**Finding a crystal with a wanted band gap among crystals that contain gallium**

This search goes through 12 crystals that contain gallium looking for a band gap of 1.43 eV within 0.10 eV. The band gap of each candidate comes from a separate r2SCAN calculation in VASP 6.6.1.

For reference, the candidates and their mean nearest-neighbour distances from earlier calculations are:

| candidate | structure | mean nearest-neighbour distance (Å) |
|---|---|---|
| AlGa2InO6 | R3 | 1.93 |
| GaTl3S4 | I422 | 2.76 |
| GaAlAs2 | P1 | 2.45 |
| Al4GaAsP4 | R3m | 2.37 |
| Li8Al3GaRh4 | P-43m | 2.55 |
| GaBiO3 | Cm | 1.96 |
| Al7Ga | Fm-3m | 2.83 |
| Ga3In3AsP5 | P3m1 | 2.42 |
| Al2GaCd3As3Se3 | Cm | 2.49 |
| Ga2Cu | P4/mmm | 2.51 |
| Ga3InSb4 | Pm-3m | 2.92 |
| GaSbAsP | R3m | 2.49 |

Among crystals that contain gallium, a larger mean nearest-neighbour distance has mostly gone with a smaller band gap in earlier results, and the search uses this to choose candidates.

To begin, we calculate Al7Ga and obtain 0.00 eV. We need to go up, so we try GaAlAs2, whose mean nearest-neighbour distance of 2.45 Å is smaller. The calculation gives 1.46 eV. Since the value is within the tolerance, this is the crystal the search was meant to find.